**The strain along [010] under uniaxial stress required for a target transverse strain of W3MoSe4S4 (Pm)**

The task is to find the strain along [010] under uniaxial stress at which W3MoSe4S4 (Pm) has a transverse strain of 0.206 %, within 0.020 %, using GFN1-xTB in tblite. Calculations are available only at the following settings: -1.5, -0.75, +0.75 and +1.5 %.

A first run is made at -0.75 %. It gives 0.104 %. The value so far is too low. Since a crystal that is stretched in one direction usually shrinks across it, the next run uses -1.5 %, which gives 0.200 %. The result meets the target of 0.206 % within the tolerance, so no further run is needed. The search took two runs.